Search over shear strain between [110] and [001] for a chosen Fermi velocity of Ir (fcc)

Which shear strain between [110] and [001] brings the Fermi velocity of Ir (fcc) to 8.003 ×10⁵ m/s, give or take 0.007 ×10⁵ m/s? The answer comes from r2SCAN calculations in VASP. At present, the runs are limited to 0, +1.5, +3 and +4.5 %.

The first run, at 0 %, gives 8.023 ×10⁵ m/s. A first run at the edge of the range gave a value that was too high. Because settings remain on one side only, +3 % is tried next. It gives 7.951 ×10⁵ m/s. A straight line through the last two runs reaches the target at about +0.8 %. The nearest available setting is +1.5 %, which gives 8.000 ×10⁵ m/s. This is within the tolerance, so the search ends here.

For reference, the runs described above appear in the following table in the sequence in which they were performed.

| strain (%) | mean Fermi velocity (×10⁵ m/s) |
|---|---|
| 0 | 8.023 |
| 3 | 7.951 |
| 1.5 | 8.000 |